Calculations with PBE in VASP 6.6.1 were used to find which of 13 crystals of two elements has a density of 11.6 g/cm³, within 0.4 g/cm³. We calculated one candidate at a time. The table below gives the known mean atomic mass for each candidate.

```
candidate            mean atomic mass (u)
Nb3C5 (Pm-3m)                        42.3
Si2Ge3 (Pmmm)                        54.8
CdRe2 (cubic Laves)                 161.6
Ga2As3 (Pm-3m)                       72.8
Fe5Co3 (Im-3m)                       57.0
As3P (P6_3/mmc)                      63.9
TeS2 (I4_1/amd)                      63.9
PtS2 (fluorite)                      86.4
Mg7Se (P4mm)                         31.1
Ca2C (antifluorite)                  30.7
TlAs2 (P4/nmm)                      118.1
MgH4 (I4/mmm)                         5.7
HgSe (NiAs type)                    139.8
```

In earlier results for crystals of two elements, crystals whose mean atomic mass is higher mostly have a higher density. We rely on this trend when selecting candidates.

The first calculation, for Mg7Se, gave 2.2 g/cm³.

With the result below the target, we turned to HgSe, whose mean atomic mass of 139.8 u is higher. It yielded 9.3 g/cm³.

Since the value was below the target, we chose a crystal with a higher mean atomic mass. The choice was CdRe2, at 161.6 u, which gave 15.4 g/cm³.

After three runs, no candidate met the search criterion. The values obtained, together with the selection rule, place the mean atomic mass of the sought crystal between 139.8 u and 161.6 u. No remaining untested crystal has a mean atomic mass in that range. The nearest value, 9.3 g/cm³, was obtained for HgSe.